For TaAs (I4_1md), we looked for the biaxial strain in the (110) plane at which the density was 12.107 g/cm³, give or take 0.060 g/cm³. We ran PBEsol in VASP at one setting after another. We could only run calculations at -3, -1.5, 0, +1.5 and +3 %, so we limited the search to these settings.

As a starting point we chose 0 %. The result was 12.436 g/cm³.

At this point the value was too high. We knew that stretching a crystal usually lowers its density, so we chose +1.5 % as the next setting, on the side that this pointed to. It gave 12.145 g/cm³.

The value lay within the tolerance, and the search was complete after two runs.